Calculations with PBEsol in VASP were used to find the pressure at which CsAu (CsCl type) has a minimum direct gap of 0.660 eV, within 0.030 eV. Only the settings 0, 1.5, 3 and 4.5 GPa can be computed.

At 0 GPa, the first calculation gave 1.314 eV.

Starting at the limit of the range, the first run gave too high a value. The remaining settings all lie on one side of it. Of these, 1.5 GPa comes next. Its run gives 1.047 eV.

A linear estimate from the last two runs places the target near 3.7 GPa. We used the nearest available setting, 3 GPa, and obtained 0.841 eV.

The last two runs define a straight line that meets the target at roughly 4.3 GPa. The nearest setting we could use was 4.5 GPa, and it gave 0.668 eV.

This meets the tolerance. In total, the search required four runs.